At which biaxial strain in the (0001) plane does the in-plane stress of NaSn2As2 (R-3m) come to −0.76 GPa, within 0.10 GPa? Calculations with PET-OMAD-S in UPET 0.3.1 answer this. Only the settings -1.5, -0.75, +0.75 and +1.5 % are available for this search.

The search begins at +0.75 %, which yields 0.73 GPa.

So far the result is too high, and more stretching needs more tensile stress. The next run therefore uses −0.75 % and yields −0.69 GPa. This meets the target of −0.76 GPa within the tolerance, so no further run follows.